Among 13 films with (110) faces, the search looks for one with an electron affinity of 3.556 eV (within 0.100 eV). Each candidate is calculated separately with revPBE in GPAW 26.7.0. The crystal structures had been relaxed with PBEsol before these calculations were made.

Earlier calculations give the band gap for every candidate, as shown in the following table.

| candidate | crystal structure | film | band gap (eV) |
|---|---|---|---|
| CaYAsS(110) | P4/mmm | 5.7 Å | 0.753 |
| PbSe(110) | rock salt | 8.6 Å | 1.111 |
| Zn2SeO(110) | – | 8 Å, O at the surface | 0.640 |
| ZrO2(110) | I4_1/amd | 5.7 Å | 3.764 |
| CsCl(110) | CsCl type | 14.4 Å | 4.432 |
| ZnSe(110) | – | 8 Å, Se at the surface | 2.051 |
| WSnTe2S2(110) | Imm2 | 5.4 Å | 0.543 |
| GaP(110) | zinc blende | 5.8 Å | 0.434 |
| AgGaS2(110) | I-42d | 10.0 Å | 1.787 |
| NaCl(110) | rock salt | 4.0 Å | 4.614 |
| ScInN2(110) | P4/mmm | 9.1 Å | 0.147 |
| Zn2TeSe(110) | – | 8 Å, Te at the surface | 1.807 |
| NiS2(110) | Pa-3 | 3.9 Å | 0.168 |

Within films with (110) faces, previous results show an opposite trend between the two properties: as the band gap increases, the electron affinity mostly decreases. The next candidate is chosen with this in mind.

NaCl(110) is calculated first, with a result of 1.797 eV. The last result is too low, so a crystal with a smaller band gap is next: ZnSe(110), whose band gap is 2.051 eV. It gives 3.543 eV. This crystal fits the search, and no further candidates are needed.